## Which biaxial strain in the (001) plane gives SiO2 (C222_1) the wanted density

The aim is to find the biaxial strain in the (001) plane at which SiO2 (C222_1) has a density of 2.32 g/cm³, to within 0.01 g/cm³. Calculations use r2SCAN in VASP. Calculations can be done at -2, -1, 0, +1 and +2 % only, which sets the resolution of the answer.

The search begins at 0 %, which gives 2.23 g/cm³. So far the result is too low. It is known that stretching a crystal usually lowers its density. This points to -2 % as the next setting, which yields 2.32 g/cm³. This is within the tolerance, so the search stops here.